We run VASP with PBEsol at several values of the share of As replaced by P until the Debye temperature of AlAs (zinc blende) lies within 8 K of 464 K. We restrict the calculations to the settings 0, 25, 50, 75 and 100 %, since the setup admits no others.

We begin with a run at 100 %. It gives 535 K. The first run uses the outermost setting and returns a value that is too high, so every remaining candidate lies on one side of it. The next run uses 50 % and gives 443 K. The target lies between the results at 50 % and 100 %, so we run next at 75 %, between them. It gives 484 K. No setting meets the tolerance. The results for 50 % and 75 %, which are neighbours, bracket the target of 464 K. We report 75 %, with 484 K, as the closest, and linear interpolation places the target near 63 %.

We collect every run from the steps above in the following table, in the order of execution.

```
share replaced (%)  elastic Debye temperature (K)
100                                           535
50                                            443
75                                            484
```